The pressure is sought at which KGeAsCl2 (P-6m2) has a lattice parameter c of 8.66 Å (tolerance 0.02 Å). Runs are done with LAK in VASP 6.6.1. Only 0, 1.5, 3 and 4.5 GPa are available as settings for the runs.

The initial calculation is made at 0 GPa and returns 8.82 Å. Status: the value is too high. It is known that pressure usually shortens the lattice parameters. Setting 1.5 GPa lies on the side this indicates, and its result is 8.70 Å. The change was in the right direction but too small, so 3 GPa is run next and gives 8.61 Å. No available setting meets the target. Settings 1.5 GPa and 3 GPa are adjacent and bracket 8.66 Å, yet both miss it by more than the tolerance. Closest result: 1.5 GPa, with 8.70 Å. A straight line between the two results crosses the target near 2.2 GPa.